**Screening crystals that contain sodium by Young's modulus**

Among 15 crystals that contain sodium, I looked for one with a Young's modulus of 233.8 GPa, within 5.0 GPa. I calculated the Young's modulus with PET-OMAD-S in UPET, one candidate at a time.

For reference, this table shows the volume per atom of each candidate from earlier calculations.

\begin{tabular}{lr}
\hline
candidate & volume per atom (Å³) \\
\hline
NaAg3Cl4 (Pm-3m) & 20.5 \\
Cs2NaInF6 (Fm-3m) & 17.5 \\
Na2LiCo3O6 (C2/m) & 8.9 \\
NaTl2RhF6 (Fm-3m) & 15.3 \\
Na2Zn3Te4 (P-43m) & 29.6 \\
NaInSi (P4/nmm) & 24.4 \\
NaLiAsPN4 (I-4) & 11.0 \\
NaFeAs (P4/nmm) & 17.2 \\
NaLuS2 (R-3m) & 21.2 \\
Na2Li4HgPb (P4/mmm) & 20.4 \\
Na2Mg3Te4 (P-43m) & 33.4 \\
NaAgCl2 (P-3m1) & 21.1 \\
NaGaS2 (I-42d) & 22.6 \\
NaSb2 (cubic Laves) & 29.2 \\
K3NaIn4Te8 (P422) & 32.4 \\
\hline
\end{tabular}

In my earlier results for crystals that contain sodium, those with a larger volume per atom mostly have a lower Young's modulus. I used this to guide the choice, but only within crystals that contain sodium.

I calculated Na2Zn3Te4 first. The result was 19.6 GPa.

To bring the value up, I turned to a crystal with a smaller volume per atom. That was Na2LiCo3O6, at 8.9 Å³, which gave 233.0 GPa.

That matches the target of 233.8 GPa within the tolerance, which makes this crystal the one sought. The search took two runs.